Here's a search through 8 films that contain nitrogen for an ionisation energy of 3.8 eV (tolerance 0.1 eV). Each ionisation energy is an r2SCAN calculation in the unnamed code, done one candidate at a time.

Earlier calculations give the following mean nearest-neighbour distance for the candidates:

| candidate | crystal structure | film | mean nearest-neighbour distance (Å) |
|---|---|---|---|
| Ba2ZnAsN(010) | P2_1/m | 8.3 Å | 2.24 |
| Al3InN4(11-20) | P3m1 | 4.8 Å | 1.86 |
| Lu2YN3(010) | Immm | 4.8 Å | 2.23 |
| YSc2InN4(100) | I-4m2 | 11.6 Å | 2.23 |
| Al3GaP2N2(11-20) | P3m1 | 8.7 Å | 2.03 |
| InBPN(11-20) | P3m1 | 6.8 Å | 1.75 |
| YScInN3(100) | Imm2 | 10.0 Å | 2.16 |
| Al4PN3(11-20) | P3m1 | 4.9 Å | 1.89 |

For films that contain nitrogen, earlier results suggest that those with a larger mean nearest-neighbour distance mostly have a lower ionisation energy. That helps narrow down which candidate to try.

Starting with Ba2ZnAsN(010), the calculated ionisation energy is 2.9 eV.

Too low. Moving to a smaller mean nearest-neighbour distance, the next candidate is Al3GaP2N2(11-20) (2.03 Å), which gives 5.3 eV.

Going by a straight line through the last two results, the target sits at roughly 2.16 Å in mean nearest-neighbour distance. Next is YScInN3(100) (2.16 Å), the closest match left, at 3.8 eV.

It's within the tolerance, so this is the one. Total: three runs.